Choosing among crystals that contain nitrogen by their effective electron masses

Which of 11 crystals that contain nitrogen has an effective electron mass of 0.30 mₑ, within 0.01 mₑ? The effective electron mass is calculated with GLLB-SC in GPAW, one candidate at a time. The structures used here come from an earlier relaxation with PBE.

For each candidate the minimum direct gap is already known from earlier calculations:

```
candidate,structure,minimum direct gap (eV)
AlIn3N4,Pm,1.033
ScAlGaN3,P3m1,3.659
HfSi5N8,I-4,5.424
AlN,P6_3/mmc,5.124
YAl4BN6,P3m1,4.272
Si3Ge3N8,Pm,4.980
YAl2N3,Cm,4.301
Ga3AlN4,Pc,3.674
SiGe3Sn2N8,Pm,2.537
Ge2N2O,Imm2,4.500
GaInN2,Pmn2_1,1.018
```

Earlier results for crystals that contain nitrogen show that those with a larger minimum direct gap mostly have a larger effective electron mass. This guides the choice. The first candidate is Si3Ge3N8, with an effective electron mass of 0.36 mₑ. This is too high, so the next candidate should have a smaller minimum direct gap: YAl2N3, with 4.301 eV. It gives 0.30 mₑ. This is the crystal we were looking for, so the search ends here.